## Selecting among crystals that contain mercury by elastic constant C11

The task is to find which of 10 crystals that contain mercury has an elastic constant C11 of 87.4 GPa, within 2.0 GPa. The elastic constant C11 is calculated for one candidate at a time with PET-OMAD-S in UPET.

Earlier calculations provide the volume per atom for the candidates as follows.

<table>
<tr><th>candidate</th><th>volume per atom (Å³)</th></tr>
<tr><td>KHgBr3 (cubic perovskite)</td><td>33.185</td></tr>
<tr><td>HgTe (P3_121)</td><td>29.866</td></tr>
<tr><td>MgCdHgS3 (P3m1)</td><td>24.160</td></tr>
<tr><td>ZnCd2HgSe4 (P-4m2)</td><td>26.763</td></tr>
<tr><td>MgHgSe2 (P-4m2)</td><td>27.399</td></tr>
<tr><td>ZnCd2HgTe4 (P-4m2)</td><td>32.710</td></tr>
<tr><td>ZnCd2HgS4 (P-4m2)</td><td>23.384</td></tr>
<tr><td>Hg5Se2S3 (I-4m2)</td><td>26.680</td></tr>
<tr><td>CdHgTeS (R3m)</td><td>29.490</td></tr>
<tr><td>HgSnTeSe (R3m)</td><td>26.392</td></tr>
</table>

Among crystals that contain mercury, a larger volume per atom mostly goes with a lower elastic constant C11, according to earlier results. This guides the choice of candidates.

The first candidate is ZnCd2HgTe4, with an elastic constant C11 of 65.1 GPa. The result is too low, so the next candidate has a smaller volume per atom: MgHgSe2, with 27.399 Å³. It gives 71.3 GPa. Too low. The next candidate, MgCdHgS3, has a smaller volume per atom of 24.160 Å³ and gives 83.7 GPa. To raise the result, the search moves to a smaller volume per atom, choosing ZnCd2HgS4 (23.384 Å³). Its result is 95.6 GPa. The search ends without a match. Based on the results so far and the rule that guided the search, the wanted crystal should have a volume per atom between 23.384 Å³ and 24.160 Å³, but none of the untried candidates falls in this range. The closest result came from MgCdHgS3, with 83.7 GPa.